# Finding the pressure that gives Re2WSnTe8 (Pm) the wanted lattice parameter b

We want to find the pressure that brings the lattice parameter b of Re2WSnTe8 (Pm) to 3.30 Å, within 0.01 Å. The lattice parameter b is calculated with PBE+D3(BJ), using VASP 6.6.1. The available settings are limited to 0, 2, 4, 6 and 8 GPa, and no runs are possible between or beyond them.

A first run at 0 GPa gives 3.49 Å.

With the result too high, the choice of the next setting follows from the fact that pressure usually shortens the lattice parameters. Running 2 GPa gives 3.38 Å.

Drawing a straight line through the last two results gives about 3.5 GPa for the target. The closest setting that can be run is 4 GPa. It gives 3.35 Å.

From the last two runs, a linear estimate places the target near 7.3 GPa. The run at 8 GPa, the nearest available setting, gives 3.30 Å.

This meets the tolerance, and no further runs are needed.